The task is to find the biaxial strain in the (11-20) plane at which the density of TaNbC2 (P-6m2) reaches 10.264 g/cm³, within 0.030 g/cm³. We answer it with PET-OMat-S calculations in UPET 0.3.1. Here the available settings are -2.4, -1.2, 0, +1.2 and +2.4 %, and results exist for no others.

At 0 %, the first run gives a value of 10.585 g/cm³.

We know that stretching a crystal usually lowers its density. With the value so far too high, this tells us to continue with +2.4 %, and that run yields 10.272 g/cm³.

The result agrees with 10.264 g/cm³ to within the tolerance, and no further runs are needed.